### Adjusting the strain along [010] under uniaxial stress to set the density of CaZr3Pb2O9 (Amm2)

Let us ask at what strain along [010] under uniaxial stress the density of CaZr3Pb2O9 (Amm2) equals 6.347 g/cm³, allowing a tolerance of 0.004 g/cm³. The answer comes from calculations with MACE-MPA-0, made in MACE 0.3.16. For this question the available settings are -2, -1, 0, +1 and +2 %, and the answer must be drawn from among them.

We begin at 0 % and obtain 6.393 g/cm³. It helps here to recall that stretching a crystal usually lowers its density. The value obtained so far is too high, so the next run uses +2 %, on the side this indicates, and yields 6.347 g/cm³. The result meets the target of 6.347 g/cm³ within the tolerance, which ends the search after two runs.